The aim of this search is to find which of 9 crystals that contain yttrium has a band gap of 1.4 eV, within 0.1 eV. The band gap is calculated for one candidate at a time with AM05 in VASP. All calculations start from structures that had previously been relaxed with PBE.

The known values of mean atomic mass for the candidates are collected in the table below.

| candidate | structure | mean atomic mass (u) |
|---|---|---|
| YAl2InN4 | P3m1 | 39.2 |
| YGaIn2O6 | R3 | 48.4 |
| Y2Cl3 | C2/m | 56.8 |
| YScAl2N4 | P3m1 | 30.5 |
| Y3Ti3Al2C2 | P4mm | 48.8 |
| LiYTeSe | P3m1 | 75.6 |
| YNbSi2O8 | I-4 | 30.5 |
| YCd4PO4 | P4/mmm | 63.4 |
| Y2Si3N4O3 | P-42_1m | 30.5 |

The choice among the candidates draws on earlier results for crystals that contain yttrium, in which those with a higher mean atomic mass mostly have a smaller band gap.

The search started from YNbSi2O8, for which the calculated band gap is 2.7 eV. As the value is too high, the search moved to a higher mean atomic mass, taking Y3Ti3Al2C2 (48.8 u). The outcome was 0.0 eV. The last two results, taken on a straight line, point to a mean atomic mass of approximately 39.3 u. This is best matched among the remaining crystals by YAl2InN4, with 39.2 u. The result was 1.4 eV. As this agrees with the target of 1.4 eV, the crystal in question is the one sought, found after three runs.